The task is to identify, from 12 crystals that contain sulfur, a crystal whose effective hole mass equals 0.298 mₑ within 0.030 mₑ. I proceed candidate by candidate, calculating the effective hole mass with optB88-vdW in SIESTA.

I begin with the minimum direct gap of the candidates, known from earlier calculations and given in the table below.

| candidate | structure | minimum direct gap (eV) |
|---|---|---|
| Li6SeS2 | I4/mmm | 3.66 |
| WS2 | R3m | 1.81 |
| NaLiAl2S4 | C222_1 | 3.43 |
| Ga2In2Se3S | P3m1 | 0.31 |
| Zn6Te2Se3S | P3m1 | 0.38 |
| Zn5SeS4 | I-4m2 | 1.81 |
| ZnCd3S4 | Cm | 1.24 |
| CaSO4 | Cmcm | 6.29 |
| Zn2Cd3HgS6 | P3m1 | 0.75 |
| TiTl2As2S6 | P-3 | 1.13 |
| Mg2Cd2TeS3 | P3m1 | 0.34 |
| GaInS2 | P-6m2 | 0.71 |

To choose among the candidates, I rely on a trend seen in earlier results for crystals that contain sulfur: where the minimum direct gap is larger, the effective hole mass is mostly larger as well. I began with CaSO4, for which the effective hole mass comes out as 3.106 mₑ. As the value is too high, I went on to Mg2Cd2TeS3, whose minimum direct gap of 0.34 eV is smaller. The calculation gives 0.302 mₑ. This is the crystal I was looking for, so the search ends here, after two runs.